Target: a lattice parameter a of 5.790 Å for Ta3NbN4 (Cmm2), within 0.010 Å, set by share of N replaced by S. Runs use PBE in the unnamed code. Settings other than 0, 6.25, 12.5 and 25 % are not available.

Starting at 6.25 % gives 5.835 Å.

Since the result is too high and the direction is not yet known, a second run at 12.5 % follows, giving 5.888 Å.

A straight line through the last two runs reaches the target at about 0.9 %. The nearest available setting, 0 %, gives 5.789 Å.

This meets the target within the tolerance, and no further runs are needed.